### Solution: choosing the pressure that gives Pb4SeS3 (R-3m) its wanted lattice parameter a

For Pb4SeS3 (R-3m), find the pressure at which the lattice parameter a comes to 4.2136 Å within 0.0070 Å. Each run is a calculation with MACE-MPA-0 in MACE 0.3.16. Only the following settings are available: 0, 1.5, 3 and 6 GPa.

To begin, 0 GPa is tried, giving 4.2937 Å.

Next step: 3 GPa, chosen because the value is too high and pressure usually shortens the lattice parameters. This run gives 4.2153 Å.

That result is close enough to the target of 4.2136 Å, and the search stops after two runs.